To find a crystal among 13 crystals of space group Pm-3m whose mean nearest-neighbour distance is 2.8147 Å, within 0.0400 Å, we run MACE-MPA-0 calculations in MACE 0.3.16 for one candidate at a time.

The candidates and their known mean atomic mass are these:

```
candidate   mean atomic mass (u)
Ca3AsN                        42
Ca3GeS                        45
Ge3PbTe4                     117
YRh3C                         82
Hg3PbTe4                     165
Li8SeS3                       19
Cd3PbS4                       84
Ba4SO3                        79
Ca3SnO                        51
Sc3BBi                        71
Hf3GeO8                       61
GdB6                          32
TiV3Co8Sn4                    72
```

Earlier results for crystals of space group Pm-3m show that those with a higher mean atomic mass mostly have a larger mean nearest-neighbour distance. This guides the choice of the next candidate.

We begin with Ca3AsN, which gives 2.5803 Å.

This is too low, so we turn to a crystal with a higher mean atomic mass: Hf3GeO8, with 61 u. It gives 2.1423 Å.

With Hf3GeO8 the result moved away from the target, so the mean atomic mass does not account for everything. Since the result is too low, we move to Ge3PbTe4, whose mean atomic mass of 117 u is higher. Its result is 3.0902 Å.

Joining the two most recent results by a straight line, the target should lie at a mean atomic mass of roughly 101 u. We therefore try Cd3PbS4 (84 u) and obtain 2.8158 Å.

It matches the target of 2.8147 Å, and the search stops with this crystal.